Among 14 crystals of three elements, a crystal with an effective hole mass of 0.48 mₑ, within 0.10 mₑ, is sought. Candidates are calculated one after the other with vdW-DF in SIESTA.

For each candidate, the band gap has been determined in earlier calculations. These values are collected in the table below.

\begin{tabular}{lrr}
\hline
candidate & structure & band gap (eV) \\
\hline
NaReO4 & I4\_1/amd & 3.81 \\
Ge2N2O & Cmc2\_1 & 2.21 \\
CaTiO3 & cubic perovskite & 1.85 \\
Hf2CN4 & P-3m1 & 2.45 \\
YTaO4 & P-4m2 & 2.33 \\
Ca2ZrO4 & I4/mmm & 3.09 \\
Cs2NiF6 & Fm-3m & 1.56 \\
GaInP2 & P3m1 & 0.32 \\
ZnSiN2 & R3m & 0.66 \\
Zr2CN4 & P-3m1 & 1.97 \\
TiSiO4 & Cmmm & 1.09 \\
NaScO2 & I4\_1/amd & 3.49 \\
Zr3HfS8 & P-4m2 & 0.93 \\
ScAlO3 & cubic perovskite & 1.44 \\
\hline
\end{tabular}

The selection is guided by a trend seen in earlier results for crystals of three elements: where the band gap is larger, the effective hole mass is mostly larger as well. A first calculation was made for TiSiO4, giving 1.93 mₑ. The last result lies above the target, which points to a crystal with a smaller band gap. GaInP2, at 0.32 eV, produces 0.10 mₑ. A straight line through the last two results puts the target at a band gap of about 0.48 eV. Of the remaining candidates, ZnSiN2 comes nearest (0.66 eV), and it gave 0.57 mₑ. With this result, the crystal sought is identified, and the search is stopped.